The aim is to find the strain along a shortest lattice vector under uniaxial stress at which the band gap of ZrS2 (single layer) reaches 0.966 eV, to within 0.008 eV. This is answered with WC calculations in GPAW. It should be borne in mind that the workflow permits runs at -1.5, -0.75, 0, +0.75 and +1.5 % alone.

Run one is made at -1.5 % and gives 0.888 eV. Next is 0 %, which gives 1.036 eV. It was chosen because the first run, at an extreme of the range, gave a value below the target, so only one side of the range was left to search. On a linear estimate from the two most recent runs, the target lies near -0.71 %. A run at -0.75 %, the nearest available setting, gives 0.964 eV. The target is reached to within tolerance, and the search ends.